### Search over biaxial strain in its plane for a target mean nearest-neighbour distance of Ga4TeSeS2 (single layer)

Runs with r2SCAN in VASP were carried out on Ga4TeSeS2 (single layer) to find the biaxial strain in its plane that gives a mean nearest-neighbour distance of 2.4484 Å, within 0.0020 Å. For this question, results can be obtained at 0, +1, +2 and +4 % only.

A first run was made at +1 %, giving 2.4393 Å.

With the value so far being too low, the search is moved towards +4 %, because stretching a crystal usually moves its atoms apart. This run gives 2.4663 Å.

The linear estimate based on the last two runs is about +2.0 %. Since +2 % is the nearest available setting, it was chosen, giving 2.4481 Å.

As the target is reached within the tolerance, the search is stopped. Three runs were made in all.